**The formation energy of crystals that contain tungsten and the search for a wanted value**

The aim of this search is to find which of 11 crystals that contain tungsten has a formation energy of -0.7577 eV/atom, within 0.0200 eV/atom. The formation energy is calculated with PET-OMAD-S+D3(BJ) in UPET for one candidate at a time. The following table collects the mean nearest-neighbour distance of every candidate, taken from earlier calculations.

| candidate | mean nearest-neighbour distance (Å) |
|---|---|
| W2TeSe3 (P-3m1) | 2.55 |
| W2SeS3 (Pmc2_1) | 2.41 |
| W2TeS3 (Pmn2_1) | 2.44 |
| WMoTe2SeS (Pmn2_1) | 2.53 |
| W2SeS3 (Pmn2_1) | 2.41 |
| WMo3S8 (Imm2) | 2.38 |
| WMoSe2S2 (Cm) | 2.42 |
| W4TeS7 (P3m1) | 2.42 |
| W2Mo2TeSe7 (Pm) | 2.52 |
| WMoSe2S2 (Pm) | 2.42 |
| WMoTe2S2 (P-6m2) | 2.55 |

Among crystals that contain tungsten, earlier results show that those with a larger mean nearest-neighbour distance mostly also have a higher formation energy. This trend guided the choice of candidates. The search begins with W2SeS3 (Pmc2_1), for which the calculation gives -0.9128 eV/atom. As this is below the target, the next candidate is W2TeS3, whose mean nearest-neighbour distance of 2.44 Å is larger. Its calculation yields -0.7594 eV/atom. Since this lies within the tolerance, the crystal in question is the one sought, and the search stops after two runs.